In this example we ask at which strain along [001] under uniaxial stress the volume per atom of VRh3 (Cu3Au type) reaches 13.355 Å³, within 0.009 Å³. We answer the question with calculations using PBEsol in VASP 6.6.1. In the present case, a calculation can be run at 0, +0.8, +1.6 and +2.4 % only.

At +1.6 %, the calculated value is 13.329 Å³. The current value is too low. From physics we expect the following: stretching a crystal usually gives it more volume. Following this, we continue with +2.4 % and obtain 13.375 Å³. At this stage we have tried the neighbouring settings +1.6 % and +2.4 %. The target of 13.355 Å³ lies between their results, but neither falls within the tolerance, so the search stops here. The nearest result belongs to +2.4 % and equals 13.375 Å³. A linear estimate places the target at roughly +2.05 %.